Which of 11 crystals that contain germanium has an elastic constant C11 of 274.3 GPa, within 9.0 GPa? Candidates were calculated one after another with LDA in VASP.

For each candidate, the table below lists the volume per atom from earlier calculations.

| candidate | structure | volume per atom (Å³) |
|---|---|---|
| ZrGeO4 | I-4m2 | 12.195 |
| NaAlGe | half-Heusler | 20.305 |
| Si3Ge | R-3m | 20.331 |
| GeSe | R3m | 21.399 |
| TiPtGe | half-Heusler | 16.963 |
| SiGe | R-3m | 20.880 |
| TiGeO3 | cubic perovskite | 11.066 |
| GeTe | R3m | 25.757 |
| CoNiSiGe | P4mm | 11.586 |
| RuGe | P2_13 | 13.856 |
| SiGe9 | I-4m2 | 21.941 |

For crystals that contain germanium, earlier results indicate that the elastic constant C11 is mostly lower where the volume per atom is larger. This served as a guide in the search.

With ZrGeO4 as the first candidate, the elastic constant C11 is 332.5 GPa.

Being too high, the value calls for a larger volume per atom. For RuGe, with 13.856 Å³, the result is 278.2 GPa.

Since its value matches the target of 274.3 GPa within the tolerance, this crystal is the one that was looked for.